## Required pressure for a target lattice parameter a in YAgO2 (P6_3/mmc)

We need the pressure that brings the lattice parameter a of YAgO2 (P6_3/mmc) to 3.3652 Å, within 0.0080 Å. Runs are made with PBEsol in VASP. The calculations cover 0, 4, 8, 12 and 16 GPa. No other settings are available.

At 8 GPa, the first calculation gives 3.3984 Å. It is known that pressure usually shortens the lattice parameters. The value is too high, so 12 GPa is the next setting. It gives 3.3601 Å. The result is close enough to 3.3652 Å. The search ends here, after two runs. For reference, interpolation puts exactly 3.3652 Å at about 11.47 GPa.